**Screening crystals of space group C2/m that contain silicon for a target formation energy**

This entry records a search among 14 crystals of space group C2/m that contain silicon for one with a formation energy of −0.451 eV/atom, within 0.100 eV/atom. Candidates are calculated one after another with PBEsol, using VASP. Earlier calculations give the following volume per atom for the candidates:

```
candidate   volume per atom (Å³)
Sc2SiGeO7                 11.958
SiSnPb                    27.223
Zn4SiSnO8                 10.733
Co3NiSi8                  12.564
CdSiO3                    10.764
CaZrMn4Si4                14.662
ZrTiCo4Si4                12.813
Zr8SiCN6                  12.791
SrHfRu4Si4                16.149
VMoSi4                    12.918
TiMoSi4                   13.589
Y4SiO8                    13.454
Ti2WSi6                   13.704
Al5Si                     15.783
```

The choice is guided by earlier results for crystals of space group C2/m that contain silicon: in these, the formation energy is mostly higher where the volume per atom is larger. Starting with VMoSi4, the result is −0.565 eV/atom. Too low, so Y4SiO8 is chosen next for its larger volume per atom of 13.454 Å³. Its result is −3.332 eV/atom. Against expectation, the value for Y4SiO8 is further from the target, so the volume per atom is only part of the picture. As the result is too low, the search moves to a larger volume per atom, choosing SiSnPb (27.223 Å³). This gives 0.243 eV/atom. The result exceeds the target, so a crystal with a smaller volume per atom is needed. Al5Si, with 15.783 Å³, gives 0.041 eV/atom. The value is above the target. The next candidate has a smaller volume per atom: TiMoSi4, at 13.589 Å³, which gives −0.560 eV/atom. A linear estimate from the last two results points to a volume per atom of roughly 13.987 Å³. The closest remaining candidate is Ti2WSi6, at 13.704 Å³, which gives −0.490 eV/atom. The search is complete after six runs, as this is the crystal sought.